The density of ZrSnS4 (Imma) is to reach 3.99 g/cm³, within 0.06 g/cm³, by a suitable choice of share of Zr replaced by Hf. Calculations with PET-MAD-S 1.6+D3(BJ) in UPET find it. The available settings are limited to 0, 25, 50, 75 and 100 %.

Run 1, at 50 %, gives 4.57 g/cm³. Too high. A single run does not tell the direction, so we try 25 % as well and get 4.29 g/cm³. Right direction, but not far enough. Going on to 0 % gives 4.01 g/cm³. Close enough to 3.99 g/cm³, within the tolerance. Done.